## Searching crystals that contain chlorine for a given shear modulus

Using SevenNet 0.13.0 with SevenNet-0, the shear modulus is calculated for one of 10 crystals that contain chlorine after another, until one comes within 0.5 GPa of 8.8 GPa.

For each candidate, the volume per atom is known from earlier calculations:

```
candidate            structure  volume per atom (Å³)
LaSmCl6                    P-6                26.357
Cd2Ge2N3Cl3                 R3                17.368
Cs2ClF                    R-3m                35.553
Na3I2Cl                  P-3m1                30.533
CsCdCl3       cubic perovskite                30.478
RbKHfCl6                 F-43m                30.386
Cs2CdPbBrCl5              Pmmm                34.940
Ca2ClF3                    R3m                17.269
Na2V3Cl8                  R-3m                24.123
ZrTaCl6                  Fm-3m                30.265
```

As a guide, earlier results show that crystals that contain chlorine with a larger volume per atom mostly have a lower shear modulus. The first crystal calculated is Cs2ClF. Its shear modulus is 6.9 GPa. Since the result is below the target, a crystal with a smaller volume per atom comes next. Cs2CdPbBrCl5, at 34.940 Å³, gives 8.7 GPa. That is close enough to 8.8 GPa, which makes this the crystal the search was after.